Among 10 crystals with the rock-salt structure, one with a volume per atom of 6.92 Å³, within 0.50 Å³, was sought. Each candidate was calculated in turn with revPBE in SIESTA 5.4.2. The candidates, with their mean atomic mass as already known:

| candidate | mean atomic mass (u) |
|---|---|
| TiSi | 38.0 |
| TiN | 30.9 |
| SiGe | 50.4 |
| SiPb | 117.6 |
| ZnS | 48.7 |
| NiH | 29.9 |
| ZnO | 40.7 |
| NbC | 52.5 |
| HfC | 95.3 |
| SiSn | 73.4 |

Previous results for crystals with the rock-salt structure indicated that the volume per atom mostly rose with the mean atomic mass, those with a higher mean atomic mass having a larger volume per atom. The search followed this.

The calculation for HfC, taken first, gave 12.77 Å³. Being too high, the result pointed to a lower mean atomic mass. SiSn (73.4 u) was calculated next and gave 23.36 Å³. Against the rule of thumb, SiSn took the result further from the target. The mean atomic mass was clearly not the only factor, and the search continued. Since the value exceeded the target, NiH, with its lower mean atomic mass of 29.9 u, was taken next, giving 6.62 Å³. This was the crystal that was sought, and the search stopped after three runs.